### Finding the biaxial strain in the (10-10) plane that gives Zn2GeSnO6 (R3) a wanted minimum direct gap

Calculations with PBE in Quantum ESPRESSO are used to determine the biaxial strain in the (10-10) plane at which the minimum direct gap of Zn2GeSnO6 (R3) comes to 1.30 eV, within a tolerance of 0.03 eV. In answering it, we can draw only on calculations at -3, -1.5, 0, +1.5 and +3 %, the settings at which runs are possible.

We begin at −3 %, where the calculation yields 1.48 eV. An extreme setting was used for the first run, and the value it produced is too high. This leaves settings on one side only, and the natural next step is −1.5 %. That run gives 1.37 eV. A straight line through the last two runs reaches the target at about −0.5 %. The nearest available setting is 0 %, and there the result is 1.24 eV. The search ends without a suitable setting. The results for the neighbouring settings −1.5 % and 0 % lie on either side of the target of 1.30 eV, but neither falls within the tolerance. The closer of the two is 0 %, with 1.24 eV, and a straight line between the two results would reach the target at about −0.7 %.